Which of these 11 crystals that contain magnesium reaches a transverse speed of sound of 2.953 km/s? A miss of up to 0.050 km/s is allowed. We compute the transverse speed of sound of one candidate after another, using MACE-MPA-0 in MACE.

Below is the mean nearest-neighbour distance for each candidate. These values come from earlier calculations.

| candidate | structure | mean nearest-neighbour distance (Å) |
|---|---|---|
| MgCu2GeSe2S2 | C2 | 2.3505 |
| Li4MgHg3 | Im-3m | 2.8774 |
| Mg2ScCuS4 | I-42m | 2.4024 |
| Mg8Hg4Te7Se4S | P3m1 | 2.6942 |
| MgCd2Se2S | P2_1 | 2.5506 |
| Mg3ZnCd2O6 | Cm | 2.0265 |
| Mg3Se2S | Cmc2_1 | 2.5178 |
| MgZn5O6 | P3m1 | 1.9995 |
| MgZn4O5 | R3m | 2.0011 |
| MgPbSe2 | R-3m | 2.8792 |
| Mg4SiGeO8 | F-43m | 1.8375 |

Earlier work on crystals that contain magnesium helps here. In those crystals, the transverse speed of sound mostly falls as the mean nearest-neighbour distance rises. So we pick candidates accordingly.

Our first choice is MgPbSe2. The calculation gives 2.052 km/s.

This is below the target. Next comes MgCd2Se2S, whose mean nearest-neighbour distance is smaller: 2.5506 Å. It gives 1.864 km/s.

This goes the wrong way. MgCd2Se2S breaks the rule of thumb, which shows that the mean nearest-neighbour distance alone does not decide. The search continues. A smaller mean nearest-neighbour distance should bring the value up. So we try MgZn4O5, at 2.0011 Å. The result is 2.969 km/s.

The search ends here. This crystal is the one.